The question here is which biaxial strain in the (001) plane gives AlGa2As3 (Imm2) a minimum direct gap of 1.524 eV, within 0.010 eV. We calculate the minimum direct gap with r2SCAN, using VASP. Only the settings -1.5, -0.75, 0, +0.75 and +1.5 % are open to us for calculations.

We begin with a run at 0 %, which gives 1.452 eV. This is too low, and one run does not show which way to move, so we make a second run at +0.75 %. It gives 1.340 eV. A linear estimate from the last two points puts the target at about -0.48 %. The closest setting available is -0.75 %, and it yields 1.493 eV. The last change helps but falls short, so the next run goes further, to -1.5 %. It yields 1.530 eV. The search stops here, with four runs in total, because this value matches 1.524 eV closely enough.

The following table summarises each run of this search in the order it takes place.

```
strain (%)  minimum direct gap (eV)
0                             1.452
0.75                          1.340
-0.75                         1.493
-1.5                          1.530
```